# Searching among crystals of space group Cm for a chosen longitudinal speed of sound

Here, 11 crystals of space group Cm are candidates for a longitudinal speed of sound of 7.07 km/s, with a tolerance of 0.10 km/s. Their longitudinal speeds of sound are calculated singly with MACE-MPA-0, run in MACE, until one fits.

Each candidate's mean atomic mass is known from the outset and appears in the table below.

\begin{tabular}{lr}
\hline
candidate & mean atomic mass (u) \\
\hline
AlGa3GeSb2Te & 84.99 \\
Zn5SeS4 & 53.41 \\
Zr4Hf2C3N3 & 66.66 \\
Ge7C & 65.05 \\
ZrCrCN & 42.31 \\
YAl2GaN4 & 33.58 \\
In2SiGeO7 & 40.21 \\
Al8In2SbAs4P5 & 51.09 \\
Al2Ga4P3N3 & 38.98 \\
Cd6TeSe5 & 99.74 \\
Si2Ge2SN4O & 30.55 \\
\hline
\end{tabular}

The choice of candidates is guided by a trend seen in earlier results for crystals of space group Cm, in which a higher mean atomic mass is mostly accompanied by a lower longitudinal speed of sound.

The first calculation, for Al8In2SbAs4P5, yields 5.89 km/s.

The last result lies below the target, which points to a crystal with a lower mean atomic mass. YAl2GaN4, at 33.58 u, produces 7.16 km/s.

That matches the target of 7.07 km/s, so this crystal is the one being looked for.